### Mean nearest-neighbour distance of Na2Se (antifluorite) as a function of share of Na replaced by Ag

We search for the share of Na replaced by Ag that brings the mean nearest-neighbour distance of Na2Se (antifluorite) to 2.9400 Å within 0.0080 Å, using r2SCAN in GPAW. The setup permits calculations at 0, 37.5, 62.5 and 100 % and at no other settings.

At 37.5 %, the first run yields 2.8299 Å. That is too low, and one run does not show which way to go, so the second run uses 0 %. It gives 2.9405 Å. This is close enough to 2.9400 Å to meet the tolerance, so no further runs follow.